This search covers 13 crystals that contain strontium. The target minimum direct gap is 0.8 eV, with a tolerance of 0.1 eV. One candidate at a time is calculated with PBEsol, using VASP 6.6.1. For each candidate, earlier calculations provide the formation energy. The table collects these values.

| candidate | formation energy (eV/atom) |
|---|---|
| SrBr2 (fluorite) | -2.2849 |
| SrTiO3 (R-3) | -3.1656 |
| SrMgF4 (P4/nmm) | -3.5973 |
| SrPb2P2O8 (R-3m) | -2.3139 |
| BaSrSb2O6 (Cm) | -2.1486 |
| Sr6HfO8 (Fm-3m) | -3.0367 |
| SrTaNO2 (I4/mcm) | -2.4853 |
| SrTi2PbO6 (I-42m) | -2.8447 |
| Sr3MgHF7 (Amm2) | -3.3485 |
| Sr6BiSbN2 (Fm-3m) | -0.9758 |
| Sr2CaWO6 (Fm-3m) | -2.8332 |
| SrTiGaIr (F-43m) | -0.1379 |
| SrTiO3 (R3m) | -3.2847 |

Among crystals that contain strontium, a higher formation energy mostly goes with a smaller minimum direct gap. Earlier results show this. We use it to choose the next candidate.

We start with SrBr2. The calculation gives 4.3 eV. This result is too high. A crystal with a higher formation energy is tried next. That is SrTiGaIr, with a formation energy of -0.1379 eV/atom. It gives 0.8 eV. This value is close enough to 0.8 eV. The search is complete after two runs.